We screen 11 crystals of three elements for a band gap of 3.431 eV, with a tolerance of 0.100 eV. Each calculation uses PBE in GPAW and treats a single candidate. Before computing these properties, we relaxed each structure with PBEsol. For guidance, the known mean atomic mass of each candidate appears below.

| candidate | structure | mean atomic mass (u) |
|---|---|---|
| Ga3As2P | P6_3mc | 65.00 |
| SiSn3Pb2 | P3m1 | 133.10 |
| AlNiRu2 | F-43m | 71.95 |
| ZrGe2O6 | C222 | 36.94 |
| Al2GaSb3 | I-4m2 | 81.49 |
| ScTaO4 | Cmc2_1 | 48.32 |
| K4SnI6 | Pbam | 94.23 |
| AlGaSe3 | R-3c | 66.72 |
| YCoS3 | cubic perovskite | 48.80 |
| Ga5InSb6 | R3 | 99.50 |
| TiSiO4 | Pmn2_1 | 23.32 |

The choice of candidates follows a trend in earlier results for crystals of three elements. There, a higher mean atomic mass mostly comes with a smaller band gap.

1. The first candidate is Ga3As2P. Its band gap comes out as 0.846 eV.
2. Since the value is below the target, we try ZrGe2O6, with a lower mean atomic mass of 36.94 u. This gives 4.204 eV.
3. By a linear estimate, the target corresponds to a mean atomic mass of about 43.40 u. ScTaO4, at 48.32 u, is the nearest remaining choice. It yields 3.476 eV.

It matches 3.431 eV within the tolerance. The search ends after three runs.